One by one, 12 crystals of space group I4/mmm are calculated with MACE-MPA-0+D3(BJ) in MACE, with the goal of finding a mean nearest-neighbour distance of 2.0106 Å within 0.0300 Å. Each candidate's mean atomic mass, known beforehand, appears in the table below.

| candidate | mean atomic mass (u) |
|---|---|
| Bi2SeO2 | 105.79 |
| GaO | 42.86 |
| Li2PdH4 | 17.76 |
| Al2Ru | 51.68 |
| Ba2SrCaSn4O12 | 53.46 |
| Li2NiH4 | 10.94 |
| RbAgO | 69.78 |
| Ba4HfSnPb2O12 | 72.65 |
| Sr3Hf2O7 | 60.99 |
| NaCuO | 34.18 |
| Cs2RbI3 | 122.00 |
| Li2PtH4 | 30.43 |

Within crystals of space group I4/mmm, earlier results link a higher mean atomic mass to a larger mean nearest-neighbour distance in most cases, which offers a guide for the search.

A first calculation on Ba4HfSnPb2O12 yields 2.2693 Å. This is too high, so a crystal with a lower mean atomic mass is chosen next: Ba2SrCaSn4O12, with a mean atomic mass of 53.46 u. It gives 2.2133 Å. As the value is too high, the next candidate should have a lower mean atomic mass. For NaCuO, with 34.18 u, the calculation gives 2.0014 Å. This crystal is therefore the one being looked for, and the search stops.